**Finding the pressure that gives PbSb2O6 (R-3m) a wanted band gap**

Our aim is to tune the pressure until the band gap of PbSb2O6 (R-3m) equals 2.41 eV within 0.01 eV, with every step computed using PBE in Quantum ESPRESSO. A run is possible at each of 0, 1.5, 3 and 4.5 GPa, and these are the only settings we can use.

The first run, at 0 GPa, gives 2.26 eV. With the first setting at the end of the range giving a value that is too low, there is only one direction left in which to look. The search therefore continues with 1.5 GPa, which yields 2.32 eV. The direction was correct but the step not large enough, so we continue to 3 GPa, which gives 2.37 eV. Drawing a straight line through the two latest results, we expect the target near 4.2 GPa. We therefore run at 4.5 GPa, the closest setting available, and obtain 2.41 eV. The result is close enough to the target value of 2.41 eV to fall within the tolerance, and the search is complete after four runs.